The task was to determine at which biaxial strain in the (001) plane Ga2AsP (P-4m2) has a density of 4.67 g/cm³ to within 0.01 g/cm³. I answered it with PBEsol runs in Quantum ESPRESSO. My runs are restricted to a fixed set of settings, namely 0, +0.75, +1.5 and +2.25 %.

I started at 0 % and obtained 4.77 g/cm³.

So far the result is too high. It is known that stretching a crystal usually lowers its density. On that basis I continued with +1.5 %, which gave 4.70 g/cm³.

From a straight line through the last two runs I expected the target near +2.14 %. The run at +2.25 %, the nearest setting, gave 4.66 g/cm³.

At +2.25 % I obtained 4.66 g/cm³, which meets the target. In total I needed three runs.